To identify a crystal with a volume per atom of 19.4 Å³ (tolerance 0.4 Å³) among 15 crystals that contain scandium, PBEsol calculations were run in the unnamed plane-wave code for one candidate at a time. The following table gives the mean atomic mass of each candidate, which was available beforehand.

| candidate | structure | mean atomic mass (u) |
|---|---|---|
| ScAl2InN4 | P-42m | 33.7 |
| ScAl2Ga3P6 | P3m1 | 41.2 |
| Sc3Al2N5 | Immm | 25.9 |
| Sc2InN3 | P4/mmm | 41.1 |
| YScGa2SbN5 | Imm2 | 46.5 |
| ScFeBC | P4mm | 30.9 |
| ScAl2InO6 | R3 | 31.0 |
| Sc3GaIn2N6 | P3m1 | 43.2 |
| Sc6In2O | Fm-3m | 57.3 |
| Sc2Al2As3N | I4/mmm | 47.8 |
| KScCuO3 | Imm2 | 32.6 |
| KScZr2O6 | Amm2 | 36.2 |
| Sc3In | Cu3Au type | 62.4 |
| ScZnAu6 | P4/mmm | 161.5 |
| ScN | P6_3/mmc | 29.5 |

Among crystals that contain scandium, earlier results showed that the volume per atom was mostly larger where the mean atomic mass was higher, and candidates were chosen accordingly.

The initial candidate, Sc3GaIn2N6, gave a volume per atom of 14.0 Å³. The next candidate, Sc3In, was chosen for its higher mean atomic mass of 62.4 u, because the previous value was too low. It gave 22.2 Å³. From the last two results, a straight line indicated a mean atomic mass of about 55.8 u. Of the crystals not yet calculated, Sc6In2O (57.3 u) was closest and gave 19.4 Å³. This crystal was therefore the one sought, and the search ended.